Screening films that contain beryllium for a target band gap

Which of 13 films that contain beryllium has a band gap of 2.271 eV, within 0.100 eV? The band gap is calculated for one candidate at a time with PBEsol in VASP. The table below lists the mean nearest-neighbour distance of each candidate, taken from earlier calculations.

```
candidate          crystal structure                     film  mean nearest-neighbour distance (Å)
Be3Te2O(110)                       –   12 Å, O at the surface                                2.065
BeAu(001)                      P2_13                   11.6 Å                                2.396
Mg4Be2Ge3(111)                     –  11 Å, Be at the surface                                2.681
MgBeO2(11-20)                   P3m1                   13.5 Å                                1.683
Mg2Be4P3N(010)                    Cm                    3.5 Å                                1.962
BeF2(10-11)                   P6_222                    6.6 Å                                1.510
HfBe2(11-20)                  P6/mmm                    9.4 Å                                2.311
Be3HgSe2S2(11-20)                R3m                    3.6 Å                                2.118
BeCd4Te3Se2(010)                  Cm                    4.3 Å                                2.487
ZrBeB(11-20)                       –   8 Å, Be at the surface                                2.082
Mg3BeSi2(111)                      –  15 Å, Be at the surface                                2.681
Be4CdSe2S3(11-20)                R3m                    5.4 Å                                2.110
ZnBe3O4(110)                    Amm2                    5.1 Å                                1.581
```

In earlier results for films that contain beryllium, those with a larger mean nearest-neighbour distance were mostly the ones with a smaller band gap. This is used to pick the next candidate.

For Be3Te2O(110), the first candidate, the result is 0.635 eV.

The next candidate, MgBeO2(11-20), has a smaller mean nearest-neighbour distance (1.683 Å), as the last result was too low. It gives 3.476 eV.

Next is Mg2Be4P3N(010), with a mean nearest-neighbour distance of 1.962 Å, closest among the remaining candidates to the estimate of 1.845 Å from a straight line through the last two results. It gives 2.352 eV.

This is the crystal that was looked for, and the search ends here.